For Na3Sb (P6_3/mmc), the biaxial strain in the (0001) plane is changed until the density is 2.74 g/cm³, within 0.01 g/cm³. All runs are done with rSCAN in GPAW 26.7.0. Only the values -2, -1, 0, +1 and +2 % can be sampled in the calculations.

The first run, at −2 %, gives 2.79 g/cm³. The value is too high at this point. We moved to −1 %, since stretching a crystal usually lowers its density. The new value is 2.74 g/cm³. The result is within the tolerance, so the search stops. In total we made two runs.